Target: minimum direct gap of 2.50 eV ± 0.09 eV among 9 crystals of three elements. Candidates are calculated one by one with PBEsol+D3(BJ)-ATM in the unnamed plane-wave code. The candidates and their volumes per atom, as found in earlier calculations, are as follows.

<table>
<tr><th>candidate</th><th>structure</th><th>volume per atom (Å³)</th></tr>
<tr><td>YAlO3</td><td>cubic perovskite</td><td>9.8</td></tr>
<tr><td>ZrTiO4</td><td>I-4m2</td><td>12.6</td></tr>
<tr><td>WSeS</td><td>R3m</td><td>17.6</td></tr>
<tr><td>ZrGeO4</td><td>I-4m2</td><td>12.3</td></tr>
<tr><td>Hf3SnO8</td><td>P2</td><td>11.9</td></tr>
<tr><td>Mg4TeSe3</td><td>Pm-3m</td><td>20.9</td></tr>
<tr><td>CaMg2Sb2</td><td>P-3m1</td><td>26.6</td></tr>
<tr><td>SiCO4</td><td>Cmmm</td><td>7.3</td></tr>
<tr><td>YAlO3</td><td>I4/mcm</td><td>9.8</td></tr>
</table>

Earlier results for crystals of three elements show that those with a larger volume per atom mostly have a smaller minimum direct gap. This guides the choice of the next candidate.

1. WSeS is calculated first and gives 1.93 eV.
2. To bring the value up, ZrTiO4 is chosen for its smaller volume per atom (12.6 Å³). Result: 2.56 eV.

The result is close enough to 2.50 eV, and the search ends with this crystal.